Basal-plane product of resistivity and mean free path of Al3Pt2 (P-3m1) as a function of pressure

This search varies the pressure for Al3Pt2 (P-3m1). The target is a basal-plane product of resistivity and mean free path of 13.5 ×10⁻¹⁶ Ω m², give or take 0.1 ×10⁻¹⁶ Ω m². The calculations use r2SCAN in the unnamed plane-wave code. We can run at 0, 5, 10 and 20 GPa. No other settings are possible.

We start at 0 GPa. The result is 14.4 ×10⁻¹⁶ Ω m². The first run at an extreme setting gave a value that was too high. This leaves settings on one side only. We therefore try 5 GPa. The result is 14.1 ×10⁻¹⁶ Ω m². Not far enough yet. Continuing in the same direction to 20 GPa gives 13.5 ×10⁻¹⁶ Ω m². This falls within the tolerance of the target value, 13.5 ×10⁻¹⁶ Ω m². The search ends after three runs.